**Setting the volume per atom of C (diamond) through the choice of strain along [111] under uniaxial stress**

Task: find the strain along [111] under uniaxial stress at which C (diamond) has a volume per atom of 5.54 Å³ ± 0.01 Å³, using LDA in VASP. The available settings are -2.4, -1.2, 0, +1.2 and +2.4 %, and no others.

The first run, at +2.4 %, gives 5.65 Å³. The value so far is too high. Since stretching a crystal usually gives it more volume, the next setting is +1.2 %, which gives 5.59 Å³. A straight line through the last two runs reaches the target near +0.2 %. The nearest available setting is 0 %, which gives 5.54 Å³. That meets the target 5.54 Å³ within the tolerance. Search complete after three runs.